The task is to find, among 14 crystals that contain nitrogen, a crystal with a bulk modulus of 77.96 GPa, within 7.00 GPa. The bulk modulus is computed for one candidate after another, using PET-OMat-S in UPET.

Earlier calculations give the volume per atom of each candidate. The table below lists these values.

| candidate | structure | volume per atom (Å³) |
|---|---|---|
| TiV2Cr2N5 | C2/m | 8.932 |
| Al3As3N8 | Pm | 12.080 |
| Al3Ga4BAs4N4 | P3m1 | 16.077 |
| SiGeSnN4 | P2_1/m | 13.325 |
| Ca3Mg3N4 | P2/m | 16.184 |
| ZrTi2WN4 | P-3m1 | 10.596 |
| TaWN | R-3m | 12.828 |
| Hf8Al2C3N3 | P3m1 | 14.226 |
| B4PN3 | Pm | 7.335 |
| Ti3CrAlN5 | Cm | 9.176 |
| NbN | rock salt | 11.053 |
| Y2ScAl2N5 | C2/m | 12.084 |
| Zr3Ti2N5 | Immm | 11.183 |
| TaMoN2 | P3m1 | 12.566 |

Earlier results give us a guide for crystals that contain nitrogen. In them, the volume per atom and the bulk modulus mostly move in opposite directions. So a larger volume per atom points to a lower bulk modulus.

1. First we take TaMoN2. Its bulk modulus is 243.73 GPa.
2. The last result lies above the target. We pick Ca3Mg3N4, since its volume per atom of 16.184 Å³ is larger. Its result is 73.77 GPa.

This is within the tolerance. So this crystal is the one we were looking for.